# The pressure at which NbMoN2 (P3m1) reaches the wanted volume per atom

In this part we want to find the pressure at which the volume per atom of NbMoN2 (P3m1) reaches 11.894 Å³, within 0.030 Å³. To answer this we ran calculations with PET-MAD-S 1.6 in UPET. Only the settings 0, 4, 8 and 12 GPa were possible for the runs.

The first run, at 8 GPa, gives 12.103 Å³.

So far the value is too high. We know that pressure lowers the volume per atom, so the next step was 12 GPa, which gave 11.911 Å³.

That lies within the tolerance of the target, so no more runs are needed.